**Pressure required for a target density in InAuSeS (R3m)**

Calculations with PBE in CP2K are used to find the pressure at which InAuSeS (R3m) has a density of 8.58 g/cm³, within 0.03 g/cm³. Runs are restricted to 0, 2, 4 and 6 GPa.

The first run, at 0 GPa, gives 8.16 g/cm³. Because pressure raises the density, and the value so far is too low, the search was moved to 4 GPa. A value of 8.56 g/cm³ was found. The tolerance is met, and the search is concluded after two runs.